## Finding the biaxial strain in the (0001) plane at which Al2SbAs (R3m) reaches a wanted band gap

Using Quantum ESPRESSO with PBE+D3, we search for the biaxial strain in the (0001) plane at which the band gap of Al2SbAs (R3m) equals 0.331 eV, allowing 0.007 eV. The geometries used here come from earlier relaxations with PBE. Runs can be performed at -1.6, -0.8, 0, +0.8 and +1.6 %, but not at any intermediate setting.

Our first run is at 0 % and gives 0.365 eV.

The value is above the target. A second run at -0.8 % is needed to find the direction, and gives 0.400 eV.

Drawing a straight line through the latest two points puts the target near +0.78 %. At +0.8 %, the closest setting, the result is 0.327 eV.

The result falls within the tolerance, and no further runs are needed.